The band gap of LiF (rock salt) depends on the pressure, and the task is to find the setting at which it equals 9.780 eV within 0.060 eV. All calculations use WC in PySCF. Before these calculations, the structures were relaxed with a different method, PBEsol. For this question, the available settings are 0, 3, 6 and 12 GPa. Runs at any setting in between cannot be made.

The initial run is made at 0 GPa and gives 9.080 eV. With the first run at an extreme setting and its value too low, all remaining choices lay on one side. Of these, 3 GPa was taken next. Its result was 9.426 eV. A linear estimate from the last two points puts the target at roughly 6.1 GPa. The next run is therefore made at 6 GPa, the nearest available setting, and gives 9.741 eV. This result lies close enough to the target, so no further runs are needed.

The table below lists all of the runs described above, in the order in which they were carried out.

```
pressure (GPa)	band gap (eV)
0	9.080
3	9.426
6	9.741
```